For Ti2CN (P4/mmm), the question was which pressure would bring the mean nearest-neighbour distance to 2.1045 Å, within 0.0009 Å. Runs with PBEsol in VASP were made to settle it. Calculations were limited to the settings 0, 2, 4, 6 and 8 GPa.

A first run was made at 0 GPa. It gave 2.1231 Å.

At this stage the value was too high. It is known that pressure usually brings the atoms closer together. The search therefore continued with 2 GPa, and the result was 2.1182 Å.

According to a straight line through the two latest points, the target lay near 7.6 GPa. A run at 8 GPa, as close to this as possible, gave 2.1044 Å.

With the result inside the tolerance around the target of 2.1045 Å, the search finished after three runs.